**On the biaxial strain in the (001) plane required for a given mean nearest-neighbour distance of Li2NbSe2 (P-4m2)**

At what biaxial strain in the (001) plane does the mean nearest-neighbour distance of Li2NbSe2 (P-4m2) reach 2.5527 Å, to within 0.0010 Å? This question is addressed here by calculations with r2SCAN in VASP 6.6.1. The set of settings at which calculations were possible is limited to 0, +0.8, +1.6 and +2.4 %.

At 0 %, the initial run yields 2.5493 Å. Given that the present result is too low, and given that stretching a crystal usually moves its atoms apart, the appropriate next setting is +1.6 %. It gives 2.5632 Å. The target falls between the values found at 0 % and +1.6 %. An intermediate setting, +0.8 %, is chosen next and gives 2.5558 Å. The search ends without a suitable setting. Although 2.5527 Å lies between the results for 0 % and +0.8 %, which are adjacent among the available settings, both fall outside the tolerance. Of these, +0.8 % comes closest, giving 2.5558 Å, and a straight line between the two results would reach the target near +0.42 %.